Problem: for Sr2ZrHfO6 (I4/m), which biaxial strain in the (001) plane brings the density to 6.410 g/cm³ within 0.010 g/cm³? Each trial is a MACE-MPA-0 calculation in MACE 0.3.16. Runs are possible only at -0.8, 0, +0.8 and +1.6 %.

The first run, at 0 %, gives 6.334 g/cm³.

So far the result is too low, and stretching a crystal usually lowers its density. This points to -0.8 %, which gives 6.408 g/cm³.

The result meets the target 6.410 g/cm³ within the tolerance, so no further run is needed.